To find the biaxial strain in the (001) plane at which the band gap of MgO (rock salt) is 7.258 eV, within 0.010 eV, I ran a series of calculations with G0W0@PBE in VASP. For the structures, I took the ones previously relaxed with PBEsol. Runs are possible only at -1.5, -1, -0.5 and 0 %, so that is the set of settings to choose from.

My starting point was 0 %, and the result there was 7.156 eV. Because the run at the end of the range already gave too low a value, the remaining candidates all lay on one side of it. Of those, -0.5 % was next, and it gave 7.229 eV.

Since the last step helped but did not go far enough, I pushed on to -1 %, where the result was 7.296 eV. No setting reached the target in the end. -1 % and -0.5 % are neighbours among the available settings, and 7.258 eV lies between their results, yet neither result falls within the tolerance. The closer of the two is -0.5 %, with 7.229 eV, and a straight line between them reaches the target at about -0.72 %.